**Selecting among crystals that contain oxygen by Debye temperature**

Among 10 crystals that contain oxygen, we seek one with a Debye temperature of 563 K, allowing a deviation of 20 K. Each candidate is calculated separately with revPBE, using SIESTA. For each candidate, the volume per atom is already available from earlier calculations and is collected in the table that follows.

<table>
<tr><th>candidate</th><th>structure</th><th>volume per atom (Å³)</th></tr>
<tr><td>BaZrO3</td><td>cubic perovskite</td><td>15.4</td></tr>
<tr><td>CaAg2O2</td><td>C2/c</td><td>19.2</td></tr>
<tr><td>SnSiO3</td><td>cubic perovskite</td><td>10.4</td></tr>
<tr><td>LaScO3</td><td>cubic perovskite</td><td>13.8</td></tr>
<tr><td>GeSiO3</td><td>cubic perovskite</td><td>9.6</td></tr>
<tr><td>BaTaO3</td><td>cubic perovskite</td><td>14.2</td></tr>
<tr><td>SnSiO4</td><td>F-43m</td><td>23.7</td></tr>
<tr><td>CrWO6</td><td>P4/mmm</td><td>13.2</td></tr>
<tr><td>WO3</td><td>P6/mmm</td><td>15.5</td></tr>
<tr><td>HgO</td><td>zinc blende</td><td>18.7</td></tr>
</table>

The choice of candidates followed a trend seen in earlier results for crystals that contain oxygen, where a larger volume per atom mostly comes with a lower Debye temperature.

The search starts with GeSiO3, whose Debye temperature comes out at 752 K. Since the value lies above the target, the search moves to a larger volume per atom and takes CrWO6 (13.2 Å³), which yields 650 K. A linear estimate from the last two results suggests a volume per atom of about 16.3 Å³. Among the crystals not yet calculated, WO3 is the closest, at 15.5 Å³, and its result is 560 K. This crystal is the one that was looked for, and the search stopped here.